Runs with MACE-MPA-0 in MACE 0.3.16 are used to determine the strain along [100] under uniaxial stress at which FeCo4 (I4/mmm) has a density of 8.577 g/cm³, within 0.007 g/cm³. The settings open to calculation are limited to -2, -1, 0, +1 and +2 %.

Starting at 0 %, the result is 8.635 g/cm³. At this stage the result is too high. It is known that stretching a crystal usually lowers its density, so the search moved to +1 %, which gave 8.597 g/cm³. Continuing in the same direction, the next run at +2 % gives 8.564 g/cm³. The target of 8.577 g/cm³ falls between the results of two adjacent settings, +1 % and +2 %, and no available setting lies between these. Neither result is within the tolerance. The best available is +2 %, giving 8.564 g/cm³, and a straight-line estimate places the target near +1.6 %.